Searching crystals that contain selenium for a given density

Among 13 crystals that contain selenium, one is sought whose density is 5.603 g/cm³, within 0.100 g/cm³. Each candidate is calculated in turn, using WC in GPAW.

The table below lists the mean atomic mass of each candidate. These values are already known.

| candidate | mean atomic mass (u) |
|---|---|
| CdSe (zinc blende) | 95.69 |
| Zn2SeS (R-3m) | 60.45 |
| Cd3Te2Se (I4/mmm) | 111.90 |
| MgSe2 (R-3m) | 60.75 |
| Mg3Zn3Se2S4 (P3m1) | 46.27 |
| GaInCdSe4 (P222) | 87.55 |
| Al3AgAs2Se2 (P-4m2) | 62.08 |
| Zn2TeSe (Pmc2_1) | 84.33 |
| La2SeO2 (P-3m1) | 77.76 |
| Mg2HgTe2Se (I-4m2) | 97.23 |
| Hg2SeS (P-4m2) | 128.05 |
| MgZnCdSe3 (P3m1) | 73.17 |
| ZnBeSe2 (R3m) | 58.08 |

For crystals that contain selenium, a higher mean atomic mass mostly goes with a higher density. The search uses this as a guide.

The search starts with ZnBeSe2. It gives 4.911 g/cm³. The result is too low. The next candidate is MgZnCdSe3, with a higher mean atomic mass of 73.17 u. It gives 4.768 g/cm³. The result for MgZnCdSe3 moved away from the target. This goes against the rule of thumb. So the mean atomic mass is not all that counts. The search goes on. Since the value is below the target, the next candidate has a higher mean atomic mass: GaInCdSe4 at 87.55 u, giving 5.428 g/cm³. A linear estimate from the last two results places the target near a mean atomic mass of 91.36 u. The closest remaining candidate is CdSe (95.69 u). It gives 5.667 g/cm³. The value is close enough to 5.603 g/cm³. This crystal is therefore the answer.